Target: a band gap of 3.41 eV for Si2GeN4 (P2_1/m), within 0.02 eV. The biaxial strain in the (001) plane is varied in PBE runs with GPAW. The only available settings are -1.6, -0.8, 0, +0.8 and +1.6 %.

Starting at 0 % gives 3.52 eV. That is too high, and one run does not show which way to go, so a second run follows at +1.6 %: 3.31 eV.

The linear estimate from the last two runs is about +0.84 %, so the next run is at +0.8 %, the nearest setting: 3.42 eV. With this result inside the tolerance, the search is complete.